Which of the 15 crystals of space group P-4m2 has a volume per atom of 15.9 Å³, to within 0.7 Å³? The volume per atom is calculated for one candidate at a time with PBEsol in VASP.

The mean atomic mass of each candidate is already known and is listed below.

| candidate | mean atomic mass (u) |
|---|---|
| YGaAs2 | 77.12 |
| MgCuO2 | 29.96 |
| MgScInC2 | 41.62 |
| Mg2TeSe | 63.80 |
| AlGa2SbP4 | 51.51 |
| CdPbP2 | 95.39 |
| AlRuN2 | 39.02 |
| Hf2Ni2SiPb | 118.28 |
| NaTiCuN2 | 32.48 |
| ScGaCdC2 | 50.22 |
| Mn3PtN | 74.78 |
| MnBeSe2 | 55.47 |
| ScGaN2 | 35.67 |
| La2CuPdSb4 | 116.85 |
| Ga4Sb3P | 84.39 |

Earlier results for crystals of space group P-4m2 show that those with a higher mean atomic mass mostly have a larger volume per atom, and this guides the choice of the next candidate.

1. The first candidate is YGaAs2, with a calculated volume per atom of 27.7 Å³.
2. Too high. The next choice is MgCuO2, whose mean atomic mass of 29.96 u is lower, and it yields 10.6 Å³.
3. The last two results, joined by a straight line, indicate a mean atomic mass of around 44.58 u. The closest candidate still available is MgScInC2 (41.62 u). Its result is 15.9 Å³.

The value is close enough to 15.9 Å³, so this is the crystal required.